### Pressure as a control on the density of Cs2BaPbCl6 (P4/mmm)

The aim here is to find the pressure at which Cs2BaPbCl6 (P4/mmm) attains a density of 4.03 g/cm³, to within 0.04 g/cm³. The density is computed with PBE in VASP. Calculations are available only at the following settings: 0, 2, 4 and 6 GPa.

A first calculation at 0 GPa gives a value of 3.33 g/cm³.

The current value is too low, and the physics offers a clear guide here: pressure raises the density. Following this, the search turns to 4 GPa, where the value is 3.86 g/cm³.

From a linear estimate based on the last two runs, the target should lie near 5.3 GPa. A run at the nearest available setting, 6 GPa, gives 4.05 g/cm³.

The value falls within the tolerance, and the search stops here, having used three runs.